Task: find the pressure that gave Sr2TiSnO6 (P4/mmm) a density of 5.770 g/cm³, to within 0.010 g/cm³. The calculations were done with WC in SIESTA. Runs could be carried out only at 0, 2, 4 and 8 GPa, so the search was restricted to these settings.

The first run, at 0 GPa, gave 5.699 g/cm³.

At this stage the value was too low. It is known that pressure raises the density. The search therefore continued with 2 GPa, and the result was 5.764 g/cm³. This was within the tolerance of the target, and the search ended after two runs.